Among 10 crystals that contain hafnium, which has a formation energy of -1.4553 eV/atom, within 0.0400 eV/atom? To find out, we calculated the formation energy of one candidate at a time with PBE+D3(BJ) in GPAW.

The table below lists the mean atomic mass of each candidate, which is already known.

```
candidate	mean atomic mass (u)
ZrHfV2Te8 (P2/m)	116.0
HfTeSe (R3m)	128.4
ZrHf2Se4S2 (Cm)	92.0
ZrHf4TeSe9 (P3m1)	109.6
HfSiGe2O8 (Pmm2)	40.0
HfPt2Te5Se (P3m1)	142.8
Hf4SeS7 (Pm)	84.8
HfWSe2S2 (Pm)	97.4
Hf3PtS8 (P2/m)	82.3
HfWS4 (Pmma)	81.8
```

The choice is guided by earlier results for crystals that contain hafnium: those with a higher mean atomic mass mostly also have a higher formation energy. Starting with HfPt2Te5Se, we obtain a formation energy of -0.5906 eV/atom. Since the result is too high, we moved to a lower mean atomic mass and calculated ZrHf2Se4S2 (92.0 u), obtaining -1.4577 eV/atom. This crystal satisfies the target of -1.4553 eV/atom, which ends the search.